Task: find the biaxial strain in the (0001) plane at which ZrSn4S10 (P-3m1) has a density of 4.410 g/cm³ ± 0.009 g/cm³, using PBE+D3(BJ) in VASP 6.6.1. The available settings are -1.6, -0.8, 0, +0.8 and +1.6 %, and no others.

The first run, at 0 %, gives 4.390 g/cm³. So far the result is too low, and stretching a crystal usually lowers its density. The search therefore moves to -0.8 % and obtains 4.434 g/cm³. No setting reaches the target 4.410 g/cm³ within the tolerance. The target lies between the results for the neighbouring settings -0.8 % and 0 %, and the closer one is 0 % with 4.390 g/cm³. Linear interpolation puts the target at about -0.36 %.